The goal is a mean nearest-neighbour distance of 2.4208 Å for Ga3In3AsP5 (P3m1), within 0.0006 Å. We look for the strain along [1-100] under uniaxial stress that gives it. The runs use r2SCAN in VASP. Nothing between the listed points is computed. The available settings are -2, -1, 0, +1 and +2 %.

We start at 0 %. The result is 2.4249 Å. The value came out too high. What we know is that stretching a crystal usually moves its atoms apart. So -1 % is the sensible next step. It gives 2.4205 Å. This is close enough to 2.4208 Å. We are done, after two runs.